### On the biaxial strain in the (0001) plane required for a given volume per atom of GaPbTe (R-3m)

I searched for the biaxial strain in the (0001) plane that gives GaPbTe (R-3m) a volume per atom of 31.489 Å³, accepting a deviation of 0.030 Å³. All runs used r2SCAN+rVV10 with VASP 6.6.1. It should be said that the calculations are restricted to -1.5, -1, -0.5 and 0 %.

At 0 %, the calculation gives 31.935 Å³.

At this point the result is too high. It is known that stretching a crystal usually gives it more volume, so the search moves to -1 %. This gives 31.477 Å³. This lies within the tolerance, so the search ends here.